Among 14 crystals that contain lead, a crystal with a minimum direct gap of 2.381 eV, within 0.100 eV, was sought. Candidates were calculated one after another with WC in FLEUR. Before these calculations, all structures had been relaxed using r2SCAN. Each candidate was listed with its mean atomic mass, which was known beforehand.

| candidate | structure | mean atomic mass (u) |
|---|---|---|
| SrTi2PbO6 | P4/mmm | 48.65 |
| ZrTiPb2O6 | Fm-3m | 64.95 |
| PbClF | P4/nmm | 87.22 |
| CdPb3Se4 | C2/m | 131.24 |
| GePb3Te4 | P4/mmm | 150.58 |
| HfTi2Pb3O9 | Cmmm | 69.32 |
| Ca3PbF8 | Pm-3m | 39.95 |
| Pb3Se2S | P-3m1 | 135.27 |
| TlPbI2Br | Pmmm | 149.06 |
| PbSe | rock salt | 143.09 |
| InPbAsSe | R3m | 118.98 |
| Ba2Ti3PbO9 | P-3m1 | 51.30 |
| CaZr2PbO6 | Cmmm | 52.57 |
| MgPbSeS | Pmm2 | 85.63 |

Earlier results for crystals that contain lead had shown that those with a higher mean atomic mass mostly had a smaller minimum direct gap. This guided the choice of candidates.

1. MgPbSeS was calculated first and gave 1.678 eV.
2. A result that low called for a lower mean atomic mass. The next candidate, ZrTiPb2O6, with a mean atomic mass of 64.95 u, gave 2.429 eV.

This crystal met the tolerance, and the search stopped after two runs.